The target is an elastic constant C33 of 36.6 GPa, within 2.0 GPa, among 10 crystals of space group I4/mmm that contain fluorine. Each candidate is calculated in turn with SevenNet-l3i5, using SevenNet 0.13.0.

Known values of the mean nearest-neighbour distance from earlier calculations are collected for all candidates here.

```
candidate   mean nearest-neighbour distance (Å)
NaLi2F3                                    2.03
Cs2CdCl2F2                                 2.53
Cs2RbF3                                    2.92
K2CaF4                                     2.33
Cs2CdF4                                    2.48
Eu3In2O5F2                                 2.30
Sc2Pb3O5F2                                 2.25
Cs2AuF4                                    2.46
Li4CuF5                                    2.01
NaLi4F5                                    2.01
```

Within crystals of space group I4/mmm that contain fluorine, earlier results link a larger mean nearest-neighbour distance to a lower elastic constant C33 in most cases, which guides the choice of candidates.

A first calculation, for Cs2AuF4, yields 49.6 GPa. Too high a value calls for a larger mean nearest-neighbour distance. The candidate Cs2CdCl2F2, with 2.53 Å, is calculated next and gives 46.9 GPa. Since the result exceeds the target, Cs2RbF3 follows, its mean nearest-neighbour distance being larger at 2.92 Å. The result is 36.2 GPa. This crystal matches the target of 36.6 GPa and is the one that was looked for. The search ends after three runs.